Target: a volume per atom of 13.10 Å³ for CoNi3Si8 (R-3m), within 0.01 Å³. Variable: biaxial strain in the (0001) plane. Method: PBE in VASP 6.6.1. Only the following settings are available: -0.5, 0, +0.5 and +1 %.

The search begins at 0 %, with a result of 13.19 Å³.

Because stretching a crystal usually gives it more volume and the current value is too high, the next setting to try is -0.5 %. This yields 13.10 Å³.

That meets the tolerance, and the search stops after two runs.